### Step by step: setting the lattice parameter c of Ga2S3 (R-3m) with the pressure

Our goal is a lattice parameter c of 24.912 Å for Ga2S3 (R-3m), within 0.070 Å, and the setting we can change is the pressure. We find it by running rVV10 calculations in the unnamed plane-wave code. Only the following settings are open to us for calculations: 0, 1.5, 3, 4.5 and 6 GPa. Any answer must come from one of these.

The search starts at 4.5 GPa, where the result is 24.786 Å. Let us use what we know from physics. The current value is too low, and pressure usually shortens the lattice parameters. That points us toward 1.5 GPa, and the calculation gives 25.528 Å. Since the target is between what we found at 1.5 GPa and at 4.5 GPa, we next run at 3 GPa, which sits between these settings. The result is 25.112 Å. The search stops here with no match. A straight line between the results for 3 GPa and 4.5 GPa reaches 24.912 Å at about 3.9 GPa, but those two neighbouring settings are the nearest we can use, and neither result is within the tolerance. The closer one is 4.5 GPa, at 24.786 Å.